The aim here is to find the biaxial strain in the (110) plane at which ReO3 (ReO3 type) attains a mean nearest-neighbour distance of 1.889 Å, to within 0.001 Å. The answer comes from calculations with PBEsol, run in VASP 6.6.1. Calculations are available only at the following settings: 0, +0.5, +1 and +1.5 %.

A first calculation at 0 % yields 1.884 Å. It is well established that stretching a crystal usually moves its atoms apart. As the current result was too low, the setting +1 % was the sensible next choice, and it returned 1.890 Å. With this result inside the tolerance, the search is complete after two runs.